At which biaxial strain in the (001) plane does Sr2SnO4 (I4/mmm) have a minimum direct gap of 2.64 eV? Tolerance 0.01 eV. Runs use PBE in CP2K. We can compute at -1.5, -0.75, 0, +0.75 and +1.5 % and at no other settings.

At 0 % the value is 2.58 eV.

Too low. One run does not show which way to go. Second run at -1.5 %: 2.71 eV.

From a straight line through the last two results: about -0.69 %. Nearest setting, -0.75 %, gives 2.64 eV.

Result at -0.75 % is 2.64 eV. That meets 2.64 eV. Stopping here.